We look for the pressure at which K2Sn2Se5 (C2/c) has a lattice parameter a of 11.2823 Å (to within 0.0300 Å), using r2SCAN in VASP. Runs can be performed at 0, 1.5, 3 and 4.5 GPa, but not at any intermediate setting.

The first calculation, at 0 GPa, yields 11.6661 Å.

The result so far is too high. Since pressure usually shortens the lattice parameters, we move to 3 GPa, which gives 11.2972 Å. That result meets the target of 11.2823 Å within the tolerance, and we stop after two runs.